The shear modulus of AlN (zinc blende) depends on the share of N replaced by P. The aim is a value of 83.31 GPa, within 4.00 GPa. The runs use PET-OMat-S in UPET 0.3.1. Calculations are available only at 0, 25, 50, 75 and 100 %.

Run 1 is at 50 % and gives 68.97 GPa.

This is below the target. A second point is needed to see the trend. At 25 % the value is 82.82 GPa. The tolerance is met. The search took two runs in total.